At which biaxial strain in the (11-20) plane does the mean nearest-neighbour distance of Ni4Si3Ge (R3) come to 2.349 Å, within 0.001 Å? Calculations with PBEsol in the unnamed code answer this. You may choose from -1.5, -1, -0.5 and 0 %, and no other settings are possible.

A first calculation at 0 % yields 2.360 Å. So far the result is too high, and it is known that stretching a crystal usually moves its atoms apart. The search therefore continues with -0.5 % and obtains 2.357 Å. Taking a straight line through the last two points, the target falls at about -1.83 %. Running at the nearest setting, -1.5 %, gives 2.349 Å. This result lies within the tolerance, and the search ends here.

All the runs from this section are collected in the following table, in the order they were carried out.

| strain (%) | mean nearest-neighbour distance (Å) |
|---|---|
| 0 | 2.360 |
| -0.5 | 2.357 |
| -1.5 | 2.349 |